A target maximum zone-centre phonon frequency without LO shift among crystals that contain aluminium

Among 11 crystals that contain aluminium, we look for a maximum zone-centre phonon frequency without LO shift of 528.9 cm⁻¹, within 20.0 cm⁻¹. Calculations with MACE-MPA-0 in MACE 0.3.16 handle one candidate at a time.

For each candidate, the mean nearest-neighbour distance comes from earlier calculations. They are listed below.

```
candidate	structure	mean nearest-neighbour distance (Å)
Mg2AlAgS4	I-42m	2.36
LaYAl2O6	P4/mmm	2.04
Al3GaIn3Sb7	R3m	2.73
Al3Ni	I4/mmm	2.69
Al4CuRh	P4/mmm	2.53
Sc2AlInN4	I4/mmm	2.16
Al6As2C3	R-3m	2.11
La2TaAlO7	Cmmm	2.12
ZnAlNO	Pca2_1	1.89
Al4Sb2AsP	R3m	2.51
Ti2Ta2AlRu5	Amm2	2.64
```

The choice of candidates draws on a trend seen in crystals that contain aluminium. There, a larger mean nearest-neighbour distance mostly goes with a lower maximum zone-centre phonon frequency without LO shift. The first candidate is Ti2Ta2AlRu5. Its maximum zone-centre phonon frequency without LO shift comes out at 312.9 cm⁻¹. This is below the target. A candidate with a smaller mean nearest-neighbour distance should help, and Mg2AlAgS4 has one, at 2.36 Å. Its result is 407.5 cm⁻¹. A straight line through the last two results puts the target at a mean nearest-neighbour distance of about 2.00 Å. Of the candidates left, LaYAl2O6 comes nearest, at 2.04 Å. It gives 738.4 cm⁻¹. The last two results define a straight line. It reaches the target at a mean nearest-neighbour distance of roughly 2.24 Å. Sc2AlInN4, at 2.16 Å, is the nearest candidate left, and it gives 529.6 cm⁻¹. This crystal matches 528.9 cm⁻¹ closely enough. The search is over.